# Screening crystals that contain molybdenum for a wanted minimum direct gap

Task: find which of 13 crystals that contain molybdenum has a minimum direct gap of 1.612 eV within 0.030 eV, calculating the minimum direct gap with SCAN in VASP for one candidate at a time. The crystal structures were relaxed beforehand with PBE+D3(BJ). The mean atomic mass, already known, is listed for each candidate:

<table>
<tr><th>candidate</th><th>structure</th><th>mean atomic mass (u)</th></tr>
<tr><td>Mo4Te2Se3S3</td><td>Pm</td><td>81.0</td></tr>
<tr><td>MoSeS</td><td>Imm2</td><td>69.0</td></tr>
<tr><td>WMo3S8</td><td>P-6m2</td><td>60.7</td></tr>
<tr><td>WMoS4</td><td>P-3m1</td><td>68.0</td></tr>
<tr><td>Mo2Se3S</td><td>P-6m2</td><td>76.8</td></tr>
<tr><td>WMoTe2Se2</td><td>P-6m2</td><td>115.5</td></tr>
<tr><td>Mo2SeS3</td><td>Pm</td><td>61.2</td></tr>
<tr><td>W2Mo2Se5S3</td><td>Pm</td><td>87.6</td></tr>
<tr><td>MoSeS</td><td>P3m1</td><td>69.0</td></tr>
<tr><td>Mo2SeS3</td><td>Cm</td><td>61.2</td></tr>
<tr><td>MoSeS</td><td>R3m</td><td>69.0</td></tr>
<tr><td>MoS2</td><td>R3m</td><td>53.4</td></tr>
<tr><td>W2Mo2Se5S3</td><td>P3m1</td><td>87.6</td></tr>
</table>

In earlier results for crystals that contain molybdenum, mean atomic masses and minimum direct gaps mostly move in opposite directions, a higher mean atomic mass going with a smaller minimum direct gap. This guides the choice.

For MoSeS (P3m1), tried first, the minimum direct gap comes out at 1.115 eV. The result is too low. MoS2, with the lower mean atomic mass of 53.4 u, follows and gives 1.869 eV. By a straight line through the last two results, the target lies at a mean atomic mass of about 58.7 u, so WMo3S8 (60.7 u) is next: 1.664 eV. Too high. Next is Mo2SeS3 (Pm), whose mean atomic mass is higher (61.2 u). Result: 1.597 eV. The result meets 1.612 eV within the tolerance, and this crystal is the one looked for.